Matching a required formation energy within a set of crystals of space group Fm-3m

Search over 9 crystals of space group Fm-3m for a formation energy of -1.2909 eV/atom, to within 0.0900 eV/atom. Calculations: PBEsol in the unnamed plane-wave code, one crystal at a time.

The mean atomic mass of each candidate is already known:

```
candidate  mean atomic mass (u)
In2SiF6                   41.30
Ca2TiSnO6                 34.27
Sr2GaOsO6                 53.12
SrCaSn2O6                 46.11
ZrVF6                     32.02
HfZn3                     93.66
Y6Al2N                    66.82
AlPt7                    174.07
Ba2TiRuO6                 51.96
```

In earlier results for crystals of space group Fm-3m, a higher formation energy was mostly found together with a higher mean atomic mass. This steers the choice.

Run 1: Ba2TiRuO6, with a formation energy of -2.5694 eV/atom. Result below target. Next candidate HfZn3, whose mean atomic mass of 93.66 u is higher. It gives -0.0862 eV/atom. A straight line through the last two results puts the target at a mean atomic mass of about 73.43 u. Nearest of those left is Y6Al2N, at 66.82 u, and it gives -0.6158 eV/atom. That is above the target. Moved to a lower mean atomic mass with Sr2GaOsO6, at 53.12 u. Result: -2.1000 eV/atom. Nothing found after four runs. The results and the guiding rule place the wanted mean atomic mass between 53.12 u and 66.82 u. No candidate left untried lies there. Nearest was Y6Al2N, with -0.6158 eV/atom.